Finding the strain along [001] under uniaxial stress that gives AlInAsP (Pmm2) a chosen minimum direct gap

We look for the strain along [001] under uniaxial stress at which the minimum direct gap of AlInAsP (Pmm2) reaches 1.66 eV within 0.01 eV, and answer this with r2SCAN+D3(BJ) calculations in GPAW 26.7.0. A relaxation with PBEsol provides the crystal structures used here. Calculations are possible at -1.5, 0, +1.5 and +3 % and at no intermediate or further settings.

We start at 0 % and obtain 1.60 eV. The result falls short of the target, but one run alone does not indicate the direction. A second run at −1.5 % gives 1.66 eV. This is close enough to the target of 1.66 eV, which ends the search after two runs.